The task is to find, among 12 crystals of space group I4mm, a crystal whose effective hole mass is 0.34 mₑ. A deviation of 0.07 mₑ is allowed. The calculations use PBEsol in VASP, one crystal after another. From earlier calculations, each candidate has a known band gap. The table gives them.

```
candidate    band gap (eV)
KLaTiO4              1.925
ScAlInN3             0.734
Sr3HfGeO7            2.720
Sr3TiSnO7            1.891
BaTi2PbO6            1.907
BaCa3Sb2O            0.642
Cs3RbI2Br2           3.633
Ba3HfGeO7            2.476
LaScCdO4             0.891
Ca3HfGeO7            2.920
HfTiPb3O7            1.328
Zr3HfPb4O12          2.132
```

Among crystals of space group I4mm, a larger band gap mostly goes with a larger effective hole mass. This is known from earlier results, and it guides our choice. Start with KLaTiO4. Its effective hole mass is 2.03 mₑ. The result lies above the target. So we turn to BaCa3Sb2O, which has a smaller band gap of 0.642 eV. Its value is 0.21 mₑ. By a linear estimate, the target needs a band gap of about 0.734 eV. The nearest crystal left is ScAlInN3, with 0.734 eV. Its value is 0.59 mₑ. After three runs, the search ends without a match for 0.34 mₑ. The band gap we need lies between 0.642 eV and 0.734 eV. This follows from the results and the rule that guided the search. No untried candidate lies in that window. The closest value we found was 0.21 mₑ, for BaCa3Sb2O.